# Finding the pressure at which W (bcc) attains a target density

I searched for the pressure at which the calculated density of W (bcc) equals 19.20 g/cm³ within 0.02 g/cm³. All runs used r2SCAN in the unnamed plane-wave code. Only a fixed set of settings could be run, namely 0, 2, 4 and 6 GPa.

My first calculation was made at 6 GPa and gave 19.54 g/cm³.

The last result was too high, and because pressure raises the density, the following run used 4 GPa. It returned 19.43 g/cm³.

A linear estimate from the last two results puts the target near -0.2 GPa. I used the closest available setting, 0 GPa, which gave 19.19 g/cm³.

With this value inside the tolerance, I ended the search, having made three runs.